Which pressure brings the lattice parameter c of SrCaSn2O6 (P4/mmm) to 3.977 Å? We accept anything within 0.004 Å. To find out, we run PET-OMAD-S in UPET 0.3.1. The catch is that runs exist for 0, 4, 8 and 12 GPa and for nothing in between.

The search begins at 4 GPa, which gives 4.005 Å. Right now we are too high. From physics, pressure usually shortens the lattice parameters. So the next run should use 8 GPa. That run gives 3.976 Å. That is close enough to the target. The search took two runs. Between the runs, interpolation gives about 7.86 GPa for a value of exactly 3.977 Å.